This search covers 11 crystals that contain barium. The target is a maximum zone-centre phonon frequency without LO shift of 219 cm⁻¹, within 20 cm⁻¹. PBE calculations in VASP are run for one candidate at a time.

The table below gives the bulk modulus of each candidate, taken from earlier calculations.

```
candidate   structure  bulk modulus (GPa)
Ba2HfO4        I4/mmm              109.81
BaAg2Se2       I4/mmm               47.70
BaSrTiSnO6       Pmmm              151.62
Ba2NbAlO6       Fm-3m              157.22
K2BaS2          P-3m1               25.01
Ba2MgWO6        Fm-3m              121.61
BaCaHf2O6        Pmm2              144.34
Ba2LaSbO6         R-3              118.93
BaSrF4           R-3m               58.85
BaMg2Bi2        P-3m1               31.89
BaLiGaF6         P312               49.57
```

Among crystals that contain barium, a higher bulk modulus mostly goes with a higher maximum zone-centre phonon frequency without LO shift. The search uses this rule to choose the next candidate.

The search begins with K2BaS2, which gives a maximum zone-centre phonon frequency without LO shift of 195 cm⁻¹.

The value is below the target. The next candidate needs a higher bulk modulus. BaMg2Bi2 has 31.89 GPa and gives 219 cm⁻¹.

This matches the target of 219 cm⁻¹ within the tolerance. It is the crystal that was sought.